Search over pressure for a set volume per atom of BaSrRu2O6 (Fm-3m)

BaSrRu2O6 (Fm-3m): which pressure gives a volume per atom of 12.74 Å³, to within 0.03 Å³? Calculations with MACE-MPA-0 in MACE should answer this. The available settings are 0, 2, 4 and 8 GPa. No runs are possible between or beyond them.

At 8 GPa the result is 12.47 Å³. The result is too low, and pressure lowers the volume per atom. Moved to 4 GPa accordingly, which gives 12.73 Å³. That meets the target of 12.74 Å³ within tolerance. No further runs needed.